Among 9 crystals that contain cadmium, we look for a band gap of 1.55 eV. Anything within 0.09 eV will do. The band gap comes from r2SCAN calculations in VASP 6.6.1, done for one candidate after another.

We already know the mean atomic mass for every candidate. Here it is:

```
candidate      structure  mean atomic mass (u)
Be4CdS5              R3m                  30.9
AlInCdO4            Imma                  45.5
Cd4HgTe5             I-4                 128.8
In2CdSeS3             P1                  73.9
Cd4As2Se           P-6m2                  96.9
Cd3HgSe2S2          Pmm2                  95.0
CdSnAs2             R-3m                  95.2
ZnCdC2N4            R-3m                  32.2
MgCdGe      half-Heusler                  69.8
```

Here a rule from crystals that contain cadmium helps. As the mean atomic mass goes up, the band gap mostly goes down in these crystals. We choose accordingly. The first candidate is Be4CdS5. Its band gap comes out at 2.30 eV. Since the value exceeds the target, the next candidate should have a higher mean atomic mass. This is AlInCdO4, at 45.5 u, which yields 2.02 eV. Draw a straight line through the last two results. It puts the target at a mean atomic mass of about 70.0 u. Of the candidates left, MgCdGe comes nearest, at 69.8 u. It gives 0.00 eV. The search is over, and it found no match. Keep in mind what the rule told us. The wanted mean atomic mass lies between 45.5 u and 69.8 u. Every untried candidate falls outside this range. For reference, AlInCdO4 gave the closest result, 2.02 eV.